We look for the biaxial strain in the (001) plane at which SnO2 (P4_2/mnm) has an in-plane stress of -4.5 GPa, within 0.8 GPa. The runs use rigid-ion Morse in LAMMPS. The set of settings for which results can be obtained is limited to -2, -1, +1 and +2 %.

A first calculation at +1 % returns 4.0 GPa.

The last result is too high, and more stretching needs more tensile stress. Accordingly, -1 % is tried next. It yields -4.2 GPa.

The result lies within the tolerance, and the search stops here, after two runs.